The task was to find the share of Fe replaced by Mn that brought the maximum atomic spin moment of FeCoB (Fmmm) to 1.743 μB, within 0.010 μB. Calculations were done with PBEsol in VASP. The search was limited to the settings for which runs were possible, namely 0, 25, 50, 75 and 100 %.

We started at 100 %, which gave 1.117 μB.

Because the first run, at an extreme setting, already gave a value that was too low, the search could only move in one direction. 50 % came next and gave 1.559 μB.

A linear estimate from the last two runs put the target near 29 %, so we ran at 25 %, the closest setting available. It gave 1.743 μB.

This was within the tolerance, and the search ended after three runs.